The question is which biaxial strain in the (100) plane gives As4Se3S3 (Cm) a band gap of 0.656 eV, allowing a deviation of 0.009 eV. I answer it with VASP, at the PBE+D3(BJ) level. I can only run calculations at the following settings: -2.25, -1.5, -0.75 and 0 %.

The run at 0 % comes first and gives 0.755 eV. I began at an extreme setting, and the value came out too high. That leaves the settings on a single side, and of these I take −0.75 % next. The result is 0.719 eV. The linear estimate through the last two points is −2.06 %. Taking the nearest available setting, −2.25 %, I obtain 0.572 eV. A straight line through the last two runs reaches the target at about −1.39 %. The nearest setting available is −1.5 %, which gives 0.658 eV. This is within the tolerance, so I stop here.